At what biaxial strain in the (0001) plane does ZrSe2 (CdI2 type) reach a band gap of 0.75 eV, to within 0.01 eV? Calculations with HSE06 in VASP can settle this. Before these calculations, the structures had been relaxed with a different method, PBE+D3(BJ). Only the following settings are available for the runs: 0, +1, +2 and +3 %.

At +1 % the result is 0.72 eV. This falls short of the target. To find out which way to move, the next run is at +2 %, and it comes out at 0.75 eV. That meets the target within the tolerance, and the search ends here.